A volume per atom of 34.132 Å³, within 0.030 Å³, is targeted for AgInTe2 (R3m) by varying the biaxial strain in the (11-20) plane. All runs were made in SIESTA 5.4.2 with vdW-DF-cx. Calculations can be carried out at -0.8, 0, +0.8 and +1.6 % only.

At 0 %, a value of 33.687 Å³ is obtained. The value so far is too low. Since stretching a crystal usually gives it more volume, the next run uses +0.8 %, which gives 33.913 Å³. A straight line through the last two runs reaches the target at about +1.58 %. The nearest available setting is +1.6 %, which gives 34.134 Å³. The result is close enough to the target of 34.132 Å³, and three runs were needed in total.